We now ask at which biaxial strain in its plane the mean nearest-neighbour distance of WMo3Se7S (single layer) reaches 2.5165 Å, to within 0.0010 Å, and we answer this with calculations using PBE in VASP. Here the choice is limited: a run can be performed at -2, -1, 0, +1 and +2 %, and at no other setting.

Our first run is made at 0 % and returns 2.5094 Å.

We know that stretching a crystal usually moves its atoms apart. With the current value too low, this points us toward +1 %, and the run there gives 2.5162 Å. This meets the target of 2.5165 Å within the tolerance, which brings the search to an end.